Out of 11 crystals of space group I-42m, we want the one with a band gap of 1.697 eV within 0.070 eV. The band gap comes from LDA calculations in CP2K 2026.2, done candidate by candidate.

The candidates and their known mean atomic mass are listed in the table below.

```
candidate   mean atomic mass (u)
Zn2GaCuS4                     49
Cu2HgGeTe4                   114
KAg2AsO4                      49
Mg2GaAgSe4                    68
Si7Sn                         39
MgAg2SiSe4                    73
Mg2ZnCdS4                     44
Mg2SiSnN4                     31
GaIn3Se4                      91
TiAl2PbO6                     41
ZnCu2GeTe4                    97
```

Among crystals of space group I-42m, a higher mean atomic mass mostly goes with a smaller band gap, according to earlier results. This tells us where to look first.

1. We begin with TiAl2PbO6 and obtain 0.819 eV.
2. To bring the value up we choose a lower mean atomic mass: Mg2SiSnN4 has 31 u and gives 1.660 eV.

That is within the tolerance, so this is the crystal we were looking for.